This section asks one question. What biaxial strain in the (001) plane gives ScNbO4 (P2/c) an energy of the first bright exciton of 4.62 eV, within 0.01 eV? Runs with HSE06+BSE in VASP settle it. The geometries come from an earlier relaxation with r2SCAN. We can compute results at 0, +1, +2 and +3 %, and at no other setting.

At +3 %, the first run yields 4.56 eV. The search started from an extreme setting. That run gave a value that was too low. All remaining settings therefore lie on one side. The next choice was +2 %, which gave 4.59 eV. A straight line through the last two runs reaches the target at about +1.0 %. The nearest available setting is +1 %. It gives 4.62 eV. This is within the tolerance, and the search ends.